The aim is a lattice parameter c of 5.6657 Å (tolerance 0.0300 Å) for NaLiI6O16 (P-4), to be reached by adjusting the pressure. All runs are carried out with the unnamed plane-wave code at the PBE level. Runs are limited to the following settings: 0, 2.5, 5 and 10 GPa.

At 0 GPa, a value of 6.0294 Å is obtained.

Because pressure usually shortens the lattice parameters, a value that is too high indicates on which side the search should continue. Accordingly, 2.5 GPa is tried next, and 5.8066 Å is obtained.

A straight line through the last two runs reaches the target at about 4.1 GPa. The nearest available setting, 5 GPa, gives 5.6492 Å.

With this result inside the tolerance, the search is complete after three runs.